The pressure at which the mean nearest-neighbour distance of AlNi (CsCl type) reaches 2.425 Å, within 0.003 Å, is determined from PBE+D2 calculations performed with Quantum ESPRESSO 7.5. Calculations were restricted to 0, 4, 8 and 12 GPa.

At 0 GPa, a value of 2.480 Å is obtained. The current value was too high. Given that pressure usually brings the atoms closer together, a run at 4 GPa was carried out, and 2.459 Å was found. A straight line through the last two runs reaches the target at about 10.5 GPa. The nearest available setting, 12 GPa, gives 2.425 Å. With this value, the target of 2.425 Å is reached within the tolerance after three runs, and the search was stopped.